Finding the biaxial strain in the (0001) plane that gives ZnCd5Te6 (P31m) a desired density

To find out which biaxial strain in the (0001) plane gives ZnCd5Te6 (P31m) a density of 5.769 g/cm³, within 0.010 g/cm³, we carry out a series of WC calculations in SIESTA. Calculations are available only at the following settings: -2, -1, 0, +1 and +2 %.

At -1 %, the first run gives 5.964 g/cm³.

The value so far is too high. Since stretching a crystal usually lowers its density, the next setting to try is 0 %, which gives 5.897 g/cm³.

A linear estimate from the last two points puts the target near +1.9 %, so we run at +2 %, the closest setting, and obtain 5.768 g/cm³.

The result lies within the tolerance of the target value, so no further runs are needed.